Among 12 crystals of three elements, one is wanted with a formation energy of -2.248 eV/atom, give or take 0.090 eV/atom. The formation energy comes from PBEsol calculations in VASP, run for one candidate at a time.

Below is the mean atomic mass of each candidate, known beforehand.

| candidate | structure | mean atomic mass (u) |
|---|---|---|
| NdAuSn | P6_3mc | 153 |
| Cd5TeS4 | R-3m | 82 |
| In7BAs8 | Pmm2 | 88 |
| Ti3TaSi4 | Pmmm | 55 |
| Zr3Ge3N8 | Imm2 | 43 |
| FePd2Pt | Pmmm | 116 |
| TaMnB4 | Pmmm | 47 |
| MgCo3O4 | Amm2 | 33 |
| TaNb2N5 | Cmc2_1 | 55 |
| Na3CeF6 | Fm-3m | 32 |
| Al8SbAs7 | Pmm2 | 54 |
| GdCo2Ni3 | Cmmm | 75 |

Earlier results for crystals of three elements show that those with a higher mean atomic mass mostly have a higher formation energy, which helps guide the choice. A first calculation for FePd2Pt yields a formation energy of -0.075 eV/atom. That is too high, so the next candidate has a lower mean atomic mass: Na3CeF6, with 32 u. It gives -2.999 eV/atom. From a straight line through the last two points, the target corresponds to a mean atomic mass of roughly 54 u. Among the remaining crystals, Al8SbAs7 with 54 u comes closest. It gives -0.379 eV/atom. To bring the value down, a crystal with a lower mean atomic mass is needed. Zr3Ge3N8, with a mean atomic mass of 43 u, gives -0.740 eV/atom. Since the result is above the target, a crystal with a lower mean atomic mass comes next. MgCo3O4, at 33 u, gives -1.106 eV/atom. Here the search comes to an end. Going by the rule that guided it and the results in hand, the crystal being sought would have a mean atomic mass between 32 u and 33 u. None of the candidates still untried falls there. For reference, the closest result was -2.999 eV/atom, obtained for Na3CeF6.